The question is which share of Al replaced by Y brings the band gap of AlCuO2 (R-3m) to 2.32 eV, within 0.04 eV. Calculations with optPBE-vdW in VASP answer it. The available settings are 0, 33.3, 66.7 and 100 %. No others can be run.

Starting at 0 % yields 1.86 eV. The first setting lay at the edge of the range. The resulting value was too low. The search could only continue in one direction. It continued with 33.3 %. The value there is 1.94 eV.

Right direction, too small a step. The next setting is 66.7 %. It yields 2.30 eV. This matches the target within the tolerance. The search ends here.